Which biaxial strain in the (001) plane brings the maximum atomic spin moment of Ba2NbFeO6 (P4/mmm) to 3.223 μB, within 0.020 μB? The answer is sought with revTPSS in VASP. Before these calculations, the crystal structures had been relaxed with PBEsol. Calculations are available only at the following settings: -3, -1.5, 0, +1.5 and +3 %.

At 0 %, the result is 3.596 μB.

The result exceeds the target. A second run at +3 %, needed to find the direction, yields 3.678 μB.

Since the last step led away from the target, we turn to −1.5 % and obtain 3.383 μB.

The last two runs, joined by a straight line, point to about −3.9 %. The run at −3 %, the nearest setting, gives 3.226 μB.

The search is complete, since the result now meets the target of 3.223 μB within the tolerance. It used four runs.

The table below lists every run described above, in the order in which it was made.

| strain (%) | max. spin moment of an atom (μB) |
|---|---|
| 0 | 3.596 |
| 3 | 3.678 |
| −1.5 | 3.383 |
| −3 | 3.226 |